To find which of 14 crystals that contain aluminium reaches a band gap of 0.651 eV within 0.100 eV, calculations with B3LYP in VASP are made candidate by candidate. Prior to the calculations, PBE was used to relax the crystal structures. Each candidate's mean atomic mass is known beforehand and appears in the table below.

| candidate | structure | mean atomic mass (u) |
|---|---|---|
| MgZrAl2O6 | R32 | 26.55 |
| AlGaIn2N4 | P-42m | 47.80 |
| Sc2AlInN4 | P3m1 | 35.97 |
| Y2Sc3AlN6 | P3m1 | 35.31 |
| YAl2N3 | Cm | 30.82 |
| Sc2AlN3 | P-3m1 | 26.49 |
| AlGaSbP | R3m | 62.36 |
| AlGa2N3 | Cm | 34.74 |
| AlGa3SbAs2P | Pm | 67.34 |
| NbAlO4 | P-4m2 | 30.65 |
| Al3BAs4 | Pm | 48.93 |
| YScAlN3 | P3m1 | 33.81 |
| Al2GaSb2As | P3m1 | 73.69 |
| AlIn5As6 | P3m1 | 87.55 |

For crystals that contain aluminium, earlier results indicate that the band gap is mostly smaller where the mean atomic mass is higher. The search uses this as a guide.

1. The search starts with YAl2N3, which gives 3.873 eV.
2. With the result above the target, AlGa3SbAs2P is chosen for its higher mean atomic mass of 67.34 u. It gives 0.805 eV.
3. Taking a straight line through the last two results, a mean atomic mass of about 69.17 u should meet the target. This makes Al2GaSb2As, at 73.69 u, the next choice, and it gives 1.384 eV.
4. For Al2GaSb2As, the result moved away from the target, against the rule of thumb, so the mean atomic mass is evidently not all that counts. The search goes on. Since the result is too high, the next candidate has a higher mean atomic mass. This is AlIn5As6, at 87.55 u, and it gives 0.704 eV.

Since this is within the tolerance of the target value, this crystal is the one that was looked for, found after four runs.